**Strain along [0001] under uniaxial stress needed for a chosen density in TaWMo2N4 (P3m1)**

We looked for the strain along [0001] under uniaxial stress at which the density of TaWMo2N4 (P3m1) comes to 12.33 g/cm³, allowing a tolerance of 0.01 g/cm³. Each run used PET-OMat-S in UPET. Bear in mind that we can only look at -1.5, -1, -0.5 and 0 %, since those are the settings for which runs can be done here.

Starting from 0 %, the first result is 12.27 g/cm³. The value so far is too low. Since stretching a crystal usually lowers its density, the next setting to try is -1 %, which gives 12.34 g/cm³. With 12.34 g/cm³ at -1 %, the target of 12.33 g/cm³ is met. In total the search used two runs. An interpolation between the runs puts the point where the value equals 12.33 g/cm³ at about -0.857 %.